Which of the crystals of three elements has the wanted Debye temperature

Which of 10 crystals of three elements has a Debye temperature of 332.5 K, within 20.0 K? Calculations in VASP with r2SCAN answer this, one candidate after another.

The following table gives one known value per candidate, the mean atomic mass.

```json
[
  {"candidate": "TiSnO3", "structure": "P4mm", "mean atomic mass (u)": 42.91},
  {"candidate": "Rh3Si2Se2", "structure": "R-3m", "mean atomic mass (u)": 74.69},
  {"candidate": "Sr3PbO", "structure": "Pm-3m", "mean atomic mass (u)": 97.21},
  {"candidate": "TlBiO3", "structure": "cubic perovskite", "mean atomic mass (u)": 92.27},
  {"candidate": "MgSn3S4", "structure": "Pm-3m", "mean atomic mass (u)": 63.58},
  {"candidate": "B3P2N", "structure": "P3m1", "mean atomic mass (u)": 18.06},
  {"candidate": "Cd4SeS3", "structure": "Amm2", "mean atomic mass (u)": 78.10},
  {"candidate": "TiMoN2", "structure": "P4/mmm", "mean atomic mass (u)": 42.96},
  {"candidate": "ZrCo2Sn", "structure": "Heusler", "mean atomic mass (u)": 81.95},
  {"candidate": "HfWSi", "structure": "P3m1", "mean atomic mass (u)": 130.14}
]
```

For crystals of three elements, earlier results link mean atomic mass and Debye temperature. When the mean atomic mass is higher, the Debye temperature is mostly lower. This guides the search.

1. We start with ZrCo2Sn. The calculation gives 418.2 K.
2. The result is too high. The search moves to a higher mean atomic mass. The next candidate is TlBiO3, at 92.27 u. It yields 337.8 K.

The result lies within the tolerance. So this is the crystal sought.